Among 9 crystals that contain germanium, we look for an effective electron mass of 0.92 mₑ. A deviation of up to 0.03 mₑ is accepted. Candidates are calculated one by one with LDA, using FLEUR. The crystal structures were relaxed beforehand with rev-vdW-DF2. Each candidate's band gap has been calculated before. The values are listed below.

| candidate | structure | band gap (eV) |
|---|---|---|
| Sc2Ge2Se5 | P-3m1 | 0.71 |
| CdGe2Cl6 | P-3m1 | 2.37 |
| ZrGeCl6 | P-31m | 2.35 |
| MgGe2SnO4 | I4mm | 0.88 |
| GeSnSeS | Pmc2_1 | 0.43 |
| GePbO2 | P4mm | 0.98 |
| ZnGeO2 | P4mm | 1.51 |
| Y2Ge2Te5 | P-3m1 | 0.86 |
| ZnGeO2 | P4/nmm | 1.15 |

In crystals that contain germanium, band gap and effective electron mass mostly rise together: a larger band gap goes with a larger effective electron mass. Earlier results show this, and we use it here. The first candidate is MgGe2SnO4. Its effective electron mass comes out at 0.63 mₑ. This is too low. So the next crystal should have a larger band gap. We take GePbO2, with band gap 0.98 eV. It gives 0.29 mₑ. GePbO2 breaks the rule of thumb. Its result moved away from the target. Clearly band gap is not the only factor. We go on. Since the result is too low, we choose a crystal with a larger band gap. This is ZnGeO2 (P4mm), at 1.51 eV. Its result is 0.94 mₑ. ZnGeO2 (P4mm) gives 0.94 mₑ. This is within the tolerance, so the search ends here after three runs.